## Search over pressure for a target lattice parameter c of AlB3AsN3 (P3m1)

The question addressed was at what pressure the lattice parameter c of AlB3AsN3 (P3m1) would be 13.604 Å, with a tolerance of 0.040 Å. It was answered by a series of r2SCAN+D3(BJ) calculations in VASP. Only the settings 0, 1, 2 and 4 GPa were accessible to the calculations.

The first run, at 2 GPa, gave 13.878 Å. The current value was too high, and because pressure usually shortens the lattice parameters, the search turned to the side this implied. At 4 GPa the result was 13.579 Å. As this was within the tolerance, the search stopped at that point.